**Tuning RhSn (P2_13) to a chosen density by varying the pressure**

For RhSn (P2_13), we look for the pressure at which the density comes to 11.034 g/cm³ within 0.010 g/cm³. All runs use PET-OMAD-S and are done in UPET 0.3.1. Runs can be done at 0, 1.5, 3 and 4.5 GPa, but not at any setting in between or beyond.

The search begins at 0 GPa, with a result of 10.941 g/cm³. The current result is too low. Given that pressure raises the density, the setting 3 GPa is the sensible next step, and it yields 11.135 g/cm³. From a straight line through the two latest results, the target should be reached at about 1.4 GPa. Running at 1.5 GPa, the nearest option, gives 11.040 g/cm³. That meets the target of 11.034 g/cm³. The search is complete after three runs.